For HfSn2S6 (P-3m1), the band gap is to be brought to 2.18 eV within 0.02 eV by choosing the biaxial strain in the (0001) plane. Runs use GLLB-SC in GPAW. The structures had been relaxed beforehand with r2SCAN+D3(BJ). No setting other than -3, -2, -1 and 0 % can be run.

The search begins at −2 %, which gives 2.02 eV. The value is below the target. With only one run the direction is unclear, so −1 % is tried next, giving 2.17 eV. This is close enough, and the search ends.